**Determination of the pressure at which Si2GeN4 (Pm) attains a specified band gap**

Calculations with LDA, carried out in CP2K 2026.2, were used to determine the pressure at which the band gap of Si2GeN4 (Pm) equals 3.95 eV within 0.01 eV. All calculations start from structures previously relaxed with PBEsol. Results exist for the settings 0, 1.5, 3, 4.5 and 6 GPa only. Intermediate settings were not computed.

The run at 3 GPa, the first of the series, gives 3.92 eV.

The value is too low, and a single point does not indicate the direction of change. A second run at 1.5 GPa gives 3.90 eV.

Moving in that direction led away from the target. The next calculation, at 4.5 GPa, gives 3.95 eV.

This is within the tolerance, and the search ends here.